Share of Ge replaced by Si as a handle on the lattice parameter c of Ge5SnN8 (Pm)

Here's the question: at which share of Ge replaced by Si does the lattice parameter c of Ge5SnN8 (Pm) reach 8.20 Å, to within 0.02 Å? We answer it with PBEsol calculations in SIESTA. Our options for the calculation are 0, 40, 60, 80 and 100 %. Any answer has to be one of these.

Our first run is at 60 %, and it returns 8.03 Å. Since the value is below the target and one run doesn't show the direction, we add a second run at 0 %, which gives 8.20 Å. So we are within the tolerance of the target and can stop here.